The question is which of 15 crystals of space group Cm has a band gap of 1.510 eV, within 0.070 eV. The band gap is calculated with r2SCAN+rVV10 in VASP, one candidate at a time. The input structures had been relaxed with r2SCAN. Each candidate has a known mean atomic mass. These values are listed here.

```
candidate      mean atomic mass (u)
AlGaIn2As4                       78
Mg2Ge2Te3Se2S                    77
In4TeSe2S                        97
AlGaIn2Sb4                      102
ZnHg5Te3Se3                     141
In8AsP7                          76
GeSn3C2                          75
AlGaIn2P4                        56
Zr2HfTiO8                        45
ZrHfTi2N4                        53
Al3Ga4As7                        63
Ge2Sb2Te5                       114
Mg2ZnHgTe3S                      91
GePb3C2                         120
Si5Ge7                           54
```

Candidates are chosen with one trend in mind. In earlier results for crystals of space group Cm, those with a higher mean atomic mass mostly show a smaller band gap.

1. The first candidate is In8AsP7. Its band gap comes out as 0.873 eV.
2. The value falls short of the target. The search moves to a lower mean atomic mass. AlGaIn2P4 has 56 u and gives 1.649 eV.
3. By a straight line through the last two results, the target lies near a mean atomic mass of 60 u. The next candidate is Al3Ga4As7, with 63 u. It gives 1.558 eV.

The result is within the tolerance of the target. This crystal is the answer, found after three runs.